A search over crystals that contain niobium for a given elastic constant C33

The question here is which of 12 crystals that contain niobium has an elastic constant C33 of 202 GPa, within 20 GPa. The elastic constant C33 is calculated with PET-OMAD-S in UPET, one candidate at a time.

For reference, these are the mean nearest-neighbour distances of the candidates, known from earlier calculations:

```
candidate            mean nearest-neighbour distance (Å)
Ti2Ta2NbSi5 (R3m)                                  2.529
YNbBe2SiGe (P-3m1)                                 2.378
Nb3WMo3 (R3m)                                      2.680
NbMo3N4 (P-3m1)                                    2.166
Nb2VCN2 (P3m1)                                     2.127
HfTa2Nb2N5 (I4/mmm)                                2.181
Nb2BiSbS4 (P-3m1)                                  2.545
NbW4 (I4/mmm)                                      2.733
TaNb2Ru3 (P4/mmm)                                  2.700
NbAs (I4_1md)                                      2.604
Ti4NbN5 (R-3m)                                     2.110
TaNbC2 (P3m1)                                      2.215
```

The choice was guided by earlier results for crystals that contain niobium, where those with a larger mean nearest-neighbour distance mostly had a lower elastic constant C33. First came TaNbC2. Its elastic constant C33 came out at 424 GPa. Since the result is above the target, I moved to a larger mean nearest-neighbour distance and took Nb2BiSbS4 (2.545 Å), which gave 201 GPa. That matches the target of 202 GPa within the tolerance, so this is the crystal I was looking for. It took two runs to find it.